Using the unnamed code with PBEsol, we determined which biaxial strain in the plane normal to [001] brings the volume per atom of CdGeAs2 (chalcopyrite) to 25.5 Å³, allowing a deviation of 0.1 Å³. Runs are available at 0, +0.75, +1.5 and +3 % and at no other settings.

The initial setting of 0 % results in 25.0 Å³. The value obtained so far is too low. Since stretching a crystal usually gives it more volume, the next run was made at +0.75 %, which gives 25.1 Å³.

From the last two runs, a linear estimate puts the target at approximately +3.75 %. At +3 %, the closest available setting, the value is 25.5 Å³. This lies within the tolerance, and the search ends here.